Search for a target maximum zone-centre phonon frequency without LO shift among crystals of space group Cmmm that contain tungsten

Among 8 crystals of space group Cmmm that contain tungsten, we seek one with a maximum zone-centre phonon frequency without LO shift of 225.65 cm⁻¹ within 9.00 cm⁻¹. The maximum zone-centre phonon frequency without LO shift is calculated for one candidate at a time with r2SCAN in the unnamed plane-wave code. For each candidate, the bulk modulus has been determined in earlier calculations. These values are collected below.

```
candidate  bulk modulus (GPa)
VWSi4                     210
TaW3                      288
NbAl6W                    148
TaW                       255
WMoSi4                    226
TaAl6W                    151
NbW                       244
NbWSi4                    206
```

As earlier results for crystals of space group Cmmm that contain tungsten show, candidates whose bulk modulus is higher usually have a maximum zone-centre phonon frequency without LO shift that is lower. The search is steered by this trend.

The initial candidate, TaAl6W, returns a maximum zone-centre phonon frequency without LO shift of 406.75 cm⁻¹.

With the result too high, WMoSi4 is selected for its higher bulk modulus (226 GPa). Its calculated value is 448.02 cm⁻¹.

For WMoSi4, the value departed from the target against expectation, so the bulk modulus alone does not determine the outcome. The search proceeds nonetheless. With the result too high, TaW is selected for its higher bulk modulus (255 GPa). Its calculated value is 195.18 cm⁻¹.

A straight line through the last two results places the target at a bulk modulus of about 252 GPa. Among the remaining candidates, NbW (244 GPa) comes closest and gives 230.41 cm⁻¹.

This identifies the crystal sought, and no further candidates need to be examined.